The goal is the biaxial strain in the (0001) plane that brings the density of states near the Fermi level of FeNiPt (P3m1) to 0.97 states/eV per atom, with a tolerance of 0.01 states/eV per atom. The runs use optB86b-vdW in VASP. Our setup supports runs at 0, +1, +2 and +3 % only.

At 0 %, the first calculation yields 0.89 states/eV per atom.

An extreme setting gives the first value, and that value is too low. The search therefore continues on the one remaining side with +1 %, which returns 0.93 states/eV per atom.

A straight line through the last two runs reaches the target at about +2.0 %. The nearest available setting is +2 %, which gives 0.96 states/eV per atom.

With the result inside the tolerance around the target of 0.97 states/eV per atom, the search finishes after three runs.